The goal is a minimum direct gap of 6.46 eV for SiO2 (C222_1), within 0.01 eV. We vary the biaxial strain in the (100) plane and calculate each setting with r2SCAN in GPAW 26.7.0. The workflow accepts only -4.5, -3, -1.5 and 0 % as settings, so the answer has to come from this list.

The first run, at -3 %, gives 6.51 eV.

The value is too high. With only one run we cannot tell the direction, so a second run at -4.5 % follows and gives 6.54 eV.

The linear estimate from the last two runs points to about -0.5 %, so we run the nearest setting, 0 %, and get 6.38 eV.

The runs at -3 % and 0 % enclose the target, so we pick -1.5 % between them and obtain 6.46 eV.

That hits the target. The search ends at -1.5 % with 6.46 eV, after four runs.

The table gives the full list of runs in the order in which they were made.

\begin{tabular}{lr}
\hline
strain (\%) & minimum direct gap (eV) \\
\hline
-3 & 6.51 \\
-4.5 & 6.54 \\
0 & 6.38 \\
-1.5 & 6.46 \\
\hline
\end{tabular}